Using MACE 0.3.16 with MACE-MPA-0+D3(BJ), runs at several settings were made to find the pressure at which the lattice parameter c of SnSiO4 (Cmmm) is 2.936 Å, within 0.001 Å. Only the settings 0, 2, 4 and 8 GPa were available for the runs.

The first run, at 0 GPa, gives 2.943 Å. It is known that pressure usually shortens the lattice parameters. As the current value was too high, this pointed towards 4 GPa, and that run returned 2.929 Å. From a linear estimate based on the last two runs, the target should be reached at about 2.0 GPa. Running at the nearest available setting, 2 GPa, gives 2.936 Å. As this falls within the allowed deviation from 2.936 Å, the search stopped here, having taken three runs in total.